At which share of Mg replaced by Cd does the lattice parameter c of Mg2ZnO3 (P-3m1) reach 7.840 Å, within 0.030 Å? Answered by PBEsol calculations in Quantum ESPRESSO. Only 0, 25, 50, 75 and 100 % are available as settings.

At 25 % the result is 7.522 Å. The value is below target. One run does not show which way to go, so 75 % is tried next, giving 7.857 Å.

The target of 7.840 Å is met within tolerance, so the search stops here. By interpolation between runs, 7.840 Å itself lies at about 72.5 %.